We have 11 crystals of four elements and want the one whose minimum direct gap is 2.473 eV, give or take 0.300 eV. Using r2SCAN in GPAW 26.7.0, we compute the minimum direct gap candidate by candidate. The crystal structures had been relaxed beforehand, using PBEsol.

Each candidate's mean atomic mass is known in advance, and the table lists it.

| candidate | structure | mean atomic mass (u) |
|---|---|---|
| Zn2Sn2SeS3 | P3m1 | 67.9 |
| Zn3TeSeS | P3m1 | 72.5 |
| Al3InAs3N | Cm | 54.3 |
| Mg2Cd3Hg3O8 | Pm | 69.7 |
| BaSrLi2F6 | P4/mmm | 35.3 |
| SrAlGeH | P3m1 | 47.1 |
| Al4SbAsP2 | Pmm2 | 45.8 |
| K2TaNbO6 | P4/mmm | 44.8 |
| Cd3HgTe2Se2 | Pm | 118.9 |
| CsRbHfF6 | P3m1 | 56.8 |
| AlGaIn2S6 | P-6m2 | 51.9 |

Earlier results give a guide for crystals of four elements: when the mean atomic mass is higher, the minimum direct gap is mostly smaller.

Starting with AlGaIn2S6, we get 0.846 eV. That is too low, so next we take a crystal with a lower mean atomic mass: BaSrLi2F6, whose mean atomic mass is 35.3 u. It gives 7.445 eV. Going by a straight line through the last two points, a mean atomic mass of about 47.8 u should hit the target. The nearest candidate left is SrAlGeH (47.1 u), giving 1.597 eV. Too low, so we move to a lower mean atomic mass and try K2TaNbO6 (44.8 u), which gives 2.416 eV. So this is the crystal we wanted, and the search ends here.